## Screening crystals of space group I2_12_12_1 for a wanted transverse speed of sound

Here there are 12 crystals of space group I2_12_12_1, and the goal is the one whose transverse speed of sound comes to 1.81 km/s, within 0.06 km/s. Each candidate is calculated separately with MACE-MPA-0, using MACE. The earlier calculations give us the volume per atom of every candidate, as the table shows:

```
candidate	volume per atom (Å³)
ZnSiSbAs	25.189
InBAsP	19.455
AlAgSeS	23.516
ZnSiBiSb	29.716
AlBSbP	19.440
Na2MgSeS	27.249
MgZnGeO4	12.628
MgZnSiO4	11.798
BeSnTeC	19.195
GaAuAsCl	28.548
MgSiAsP	22.495
GeSeS	26.923
```

So, going by earlier results for crystals of space group I2_12_12_1, a larger volume per atom mostly means a lower transverse speed of sound, and that is how the candidate is chosen.

We start with ZnSiSbAs, and its transverse speed of sound comes out as 2.25 km/s.

The result is too high, so a crystal with a larger volume per atom comes next: ZnSiBiSb, with a volume per atom of 29.716 Å³. It gives 1.60 km/s.

The linear estimate from the last two results is a volume per atom of about 28.253 Å³. Of those left, GaAuAsCl is nearest, with 28.548 Å³, and it comes out at 1.35 km/s.

That went the wrong way: GaAuAsCl takes us further from the target, which shows the volume per atom alone doesn't decide it. We keep going. Since that is too low, GeSeS, with a smaller volume per atom of 26.923 Å³, is next. Result: 1.85 km/s.

That matches the target of 1.81 km/s, so this is the crystal the search was after.